**Finding the share of Si replaced by Ge that gives W2MoSi6 (C222) a chosen formation energy**

At which share of Si replaced by Ge does the formation energy of W2MoSi6 (C222) reach 0.095 eV/atom, within 0.020 eV/atom? Calculations with PW91 in VASP answer this. The search is limited to the settings 0, 33.3, 50, 83.3 and 100 %, since runs are possible there and nowhere else.

The first run, at 83.3 %, gives 0.044 eV/atom. The value lies below the target. Since the direction is not yet known, a second run follows at 50 %. It gives −0.067 eV/atom. A straight line through the last two points crosses the target at about 99 %. Of the available settings, 100 % is nearest. It gives 0.089 eV/atom. This result is close enough to the target, so no further run is needed.